### Selection of a crystal by substitution energy from chlorine-doped crystals

Among 10 chlorine-doped crystals, the search looks for a substitution energy of -0.46 eV, allowing 0.04 eV. Each candidate is calculated separately with MACE-MPA-0+D3(BJ) in MACE.

Known values of the distance to the site's neighbours, from previous calculations, for all candidates:

```
candidate   crystal structure                      defect  mean distance to neighbours (Å)
Sn2SeS3                  Imm2  Cl-doped, cell of 24 atoms                           2.7846
W3MoSe5S3                P3m1  Cl-doped, cell of 36 atoms                           2.5238
Ga2SeS                    R3m  Cl-doped, cell of 28 atoms                           2.4678
GaIn3Se2S2               P3m1  Cl-doped, cell of 32 atoms                           2.5683
ZrTi3O8                    Cm  Cl-doped, cell of 36 atoms                           2.5151
KBr                 CsCl type  Cl-doped, cell of 32 atoms                           3.3581
MoSe2                P6_3/mmc  Cl-doped, cell of 24 atoms                           2.5348
ZnTe                 wurtzite  Cl-doped, cell of 36 atoms                           2.7296
HfSnSe4                 P-3m1  Cl-doped, cell of 24 atoms                           2.6773
SrBi2O6                 P-31m  Cl-doped, cell of 27 atoms                           2.7008
```

The search is guided by earlier results for chlorine-doped crystals, in which a larger distance to the site's neighbours mostly came with a lower substitution energy.

Run 1: Cl-doped Sn2SeS3, with a substitution energy of -0.83 eV. Below target, so the next candidate is Cl-doped HfSnSe4, with a smaller distance to the site's neighbours of 2.6773 Å. It gives -0.74 eV. Since the value is below the target, the search moves to a smaller distance to the site's neighbours. Cl-doped MoSe2, at 2.5348 Å, yields 0.07 eV. By a linear estimate, the target corresponds to a distance to the site's neighbours of about 2.6280 Å. Among the remaining crystals, Cl-doped GaIn3Se2S2 at 2.5683 Å is closest. It gives -0.45 eV. The crystal meets the criterion, so no further candidate is needed. Total: four runs.